This record follows a search for the biaxial strain in the (0001) plane that brings the volume per atom of Na3P (P6_3/mmc) to 22.634 Å³, within 0.080 Å³. All runs used PET-MAD-S 1.6 in UPET 0.3.1. Calculations are available only at the following settings: -2, -1, 0, +1 and +2 %.

Starting at 0 %, we obtain 23.071 Å³. The value so far is too high. Since stretching a crystal usually gives it more volume, the next run moves to -2 %, which gives 22.245 Å³.

From a linear estimate based on the last two runs, the target should lie at about -1.1 %. Running at -1 %, the closest available setting, gives 22.660 Å³. This is within the tolerance, so the search stops here.

All runs mentioned above appear in the table below, listed in the order in which they were made.

```
strain (%)  volume per atom (Å³)
0                         23.071
-2                        22.245
-1                        22.660
```